### Search among crystals that contain indium for a target maximum zone-centre phonon frequency without LO shift

The question was which of 15 crystals that contain indium has a maximum zone-centre phonon frequency without LO shift of 216 cm⁻¹, within 20 cm⁻¹. We calculated the maximum zone-centre phonon frequency without LO shift for one candidate at a time with SevenNet-l3i5 in SevenNet.

The table below gives the known mean atomic mass of each candidate.

```
candidate   structure  mean atomic mass (u)
AlGaIn2Se6         R3                 80.02
InAuTe2          R-3m                141.75
Na5In3O4         Pmm2                 43.62
In4AsP3          Amm2                 78.39
GaIn2As2P        P3m1                 80.03
Ga2InSbN4       P-42m                 54.01
HfZnIn2O6       P-6m2                 56.95
ScAlInN3         Imm2                 38.13
AlGaInP3         P3m1                 50.74
GaIn4As4N        I4mm                 84.27
InNiAu           P3m1                123.49
In4Ni7Au         P2/m                 88.93
Ga2InAs2N        P3m1                 69.69
In8CdNi          C222                108.97
MgInHC         P4/mmm                 38.04
```

For crystals that contain indium, earlier results indicated that the maximum zone-centre phonon frequency without LO shift is mostly lower where the mean atomic mass is higher. The choice was guided by this.

The first candidate was ScAlInN3, and its maximum zone-centre phonon frequency without LO shift came out as 587 cm⁻¹.

This was too high, so a crystal with a higher mean atomic mass came next: In4Ni7Au, whose mean atomic mass is 88.93 u. It gave 224 cm⁻¹.

The result was within the tolerance, and the search ended with this crystal.